# Zn2Cd2HgS5 (Cm): finding the share of S replaced by Se that gives a chosen lattice parameter a

This section determines the share of S replaced by Se at which Zn2Cd2HgS5 (Cm) attains a lattice parameter a of 13.9605 Å, with a tolerance of 0.0300 Å. All runs use PBEsol in SIESTA. Only the settings 0, 20, 60, 80 and 100 % can be computed.

We begin at 0 %. The result is 13.2765 Å. The opening run sat at one end of the range of settings. Its value is too low. This leaves only the settings on one side. The search continues with 20 %, which yields 13.4367 Å. The last two runs define a straight line. It meets the target at roughly 85 %, so the next run is at 80 %. The value is 13.7965 Å. A further step in the same direction is needed. The run at 100 % gives 13.9523 Å. The tolerance is satisfied. The search therefore ends.

The following table gathers the runs just described. Their order is the order of execution.

```
share replaced (%)    a (Å)
0                   13.2765
20                  13.4367
80                  13.7965
100                 13.9523
```